In this exercise, we look for the share of Pd replaced by Ag at which Co5Pd2 (R-3m) has a net spin moment per atom of 1.314 μB, to within 0.008 μB. The calculations use PBE in the unnamed code. The available runs cover 0, 25, 50, 75 and 100 %, and no other settings.

The calculation at 25 % comes out at 1.292 μB. Too low so far. Since one run says nothing about the direction, we add a run at 0 %. It gives 1.331 μB. None of the available settings works. The results for the neighbouring settings 0 % and 25 % lie on either side of 1.314 μB, each outside the tolerance. The best we can offer is 0 %, at 1.331 μB. A straight line between the two results gives about 11 % for the target.